**Work function as a selection criterion for films that contain germanium**

Calculations with PBEsol in GPAW 26.7.0 are carried out on 15 films that contain germanium, one at a time, to find one with a work function of 4.014 eV, within 0.040 eV.

The table below lists the previously calculated mean nearest-neighbour distance for each of the candidates.

```
candidate         crystal structure    film  mean nearest-neighbour distance (Å)
SrPtGe3(100)                   I4mm   9.0 Å                               2.6303
FeGe2(101)                   I4/mcm   3.7 Å                               2.3956
Co2NiGe(110)                Heusler   4.0 Å                               2.3863
Si2Ge3C(100)                   Imm2   7.2 Å                               2.1569
Si3GeSnC3(11-20)               P3m1   6.7 Å                               1.9423
NiPdSiGe(010)                P2_1/m   3.4 Å                               2.2313
CoMoGe2(100)                   P2_1  14.5 Å                               2.4210
Ta3SiGe5(001)                    C2  13.4 Å                               2.6153
FeGe(10-10)                  P6/mmm  14.1 Å                               2.4196
CaGe2(10-10)                 P6_3mc  13.8 Å                               2.6534
Zr2SiGe(100)                 Pmn2_1   5.7 Å                               2.5790
TiSiGe(100)                    Fdd2   7.3 Å                               2.5125
ScVGe4(110)                    F222   4.3 Å                               2.5707
Si2GeC(11-20)                   R3m   6.7 Å                               2.0056
W3Si4Ge2(001)                  C2/m   9.0 Å                               2.5421
```

Previous calculations on films that contain germanium show a tendency for the work function to be smaller when the mean nearest-neighbour distance is larger. This tendency informs the choice of the next candidate.

The search begins with Si3GeSnC3(11-20). Its work function is calculated to be 4.549 eV.

As the result is too high, a candidate with a larger mean nearest-neighbour distance is taken next. For NiPdSiGe(010) (2.2313 Å), the calculation gives 4.645 eV.

Against the expected trend, NiPdSiGe(010) lies further from the target than before. The mean nearest-neighbour distance evidently does not determine the result alone, and the search proceeds. Being above the target, this result points to a crystal with a larger mean nearest-neighbour distance. SrPtGe3(100), whose mean nearest-neighbour distance is 2.6303 Å, gives 4.020 eV.

With this result the search is complete after three runs. The crystal matches 4.014 eV within the tolerance.